### Picking one of the sheets that contain sulfur by its electron affinity

The task was to find a crystal with an electron affinity of 6.268 eV, within 0.050 eV, among 10 sheets that contain sulfur. Calculations used r2SCAN+D3(BJ) in GPAW, one crystal after another. Earlier calculations gave the band gap of each candidate. The table lists them.

```
candidate	form	band gap (eV)
Hf2TeSe2S	2 layers	0.354
PtSn2S6	single layer	1.738
Hg4TeSO8	single layer	2.783
Sb2S3	single layer	1.571
GaIn5Se4S2	2 layers	1.530
PtSnSe2S2	2 layers	1.319
HfSnSe2S2	2 layers	0.169
HfPtS4	single layer	1.107
MnS2	single layer	0.814
Al2SeS	parallel, Se over S	2.117
```

For sheets that contain sulfur, earlier data linked band gap and electron affinity. A larger band gap mostly came with a smaller electron affinity. That guided which candidate we tried.

The search began with MnS2, which gave 5.293 eV. The result was below the target. We chose HfSnSe2S2, whose band gap was smaller at 0.169 eV. It gave 6.248 eV. This crystal met the target of 6.268 eV. The search ended.